At which strain along [010] under uniaxial stress does the minimum direct gap of Ta2O5 (Cmmm) reach 2.83 eV, within 0.01 eV? Calculations with PBE in VASP 6.6.1 answer this. The runs are limited to -2, -1, 0, +1 and +2 %.

The first run, at 0 %, gives 2.78 eV. This lies below the target. A second run at -2 % should show which way to go. It yields 2.69 eV. The last two runs, joined by a straight line, hit the target near +1.1 %. The closest available setting is +1 %, which gives 2.82 eV. This is within the tolerance of the target, 2.83 eV. The search ends here, after three runs.